Elastic constant C11 target across crystals of space group I-4m2 that contain nickel

Search across 12 crystals of space group I-4m2 that contain nickel. Target elastic constant C11: 253.18 GPa ± 6.00 GPa. Each candidate is run with MACE-MPA-0 in MACE. Earlier calculations supply mean nearest-neighbour distance for all candidates, listed below.

| candidate | mean nearest-neighbour distance (Å) |
|---|---|
| AlNiAu | 2.5724 |
| Li2NiAuO4 | 2.0703 |
| CaCoNiP2 | 2.4039 |
| ErFeNiSi2 | 2.4345 |
| KFeNiAs2 | 2.5469 |
| ErNiRuSi2 | 2.4970 |
| MnNi2Pd | 2.6123 |
| NiPtSi | 2.3959 |
| HfCoNiSi2 | 2.3835 |
| ZrNiRuSi2 | 2.4544 |
| SmGa2FeNi | 2.5695 |
| CaNiAuP2 | 2.5180 |

Earlier results for crystals of space group I-4m2 that contain nickel show that a larger mean nearest-neighbour distance mostly comes with a lower elastic constant C11. This guides the choice of candidate.

The first crystal calculated is ErFeNiSi2, with an elastic constant C11 of 231.19 GPa.

The result is below target, so HfCoNiSi2, with a smaller mean nearest-neighbour distance of 2.3835 Å, is next. It gives 265.83 GPa.

Straight-line estimate for mean nearest-neighbour distance: 2.4021 Å. Of the remaining crystals, CaCoNiP2 (2.4039 Å) comes closest. Result 231.74 GPa.

Result too low. Next candidate NiPtSi, mean nearest-neighbour distance 2.3959 Å, smaller than before. Result 238.47 GPa.

After four runs, the search stops here. The trend in the results and the search rule place the wanted mean nearest-neighbour distance between 2.3835 Å and 2.3959 Å, and no untried crystal has a value there. The nearest was HfCoNiSi2's, at 265.83 GPa.